The volume per atom of TiO2 (rutile) should come to 10.17 Å³, within 0.03 Å³. The pressure that achieves this is sought with r2SCAN in the unnamed plane-wave code. The available settings are -2, -1, 0, 0.3, 0.7, 1.5, 3, 5, 7.5 and 10 GPa, and nothing in between can be run.

Run one: 0.3 GPa, giving 10.39 Å³. So far the result is too high, and pressure lowers the volume per atom. That points to 3 GPa, which gives 10.28 Å³. From the last two runs, a linear estimate gives roughly 5.70 GPa. 5 GPa is the nearest setting on offer, and it yields 10.19 Å³. This lies within the tolerance. Done in three runs.